Suppose we need the maximum zone-centre phonon frequency without LO shift of ZrO2 (I4_1/amd) to be 607.2 cm⁻¹, within 0.4 cm⁻¹. We find the strain along [001] under uniaxial stress that achieves this by calculating with PBEsol in Quantum ESPRESSO 7.5 at one setting after another. Only a fixed set of settings is available for the runs, namely -1, -0.5, 0, +0.5 and +1 %.

At 0 %, the starting point, the calculation yields 611.7 cm⁻¹. This is too high, and a single run does not tell us which way to go. So we make a second run, at +1 %, which gives 615.9 cm⁻¹. A linear estimate from the last two runs puts the target at roughly -1.07 %. The nearest setting available is -1 %, and the run there yields 607.2 cm⁻¹. This result meets the target within the tolerance, so we stopped the search at this point.

For reference, all of these runs are collected in the following table, in the order they were carried out.

| strain (%) | max. phonon at Γ, no LO shift (cm⁻¹) |
|---|---|
| 0 | 611.7 |
| 1 | 615.9 |
| -1 | 607.2 |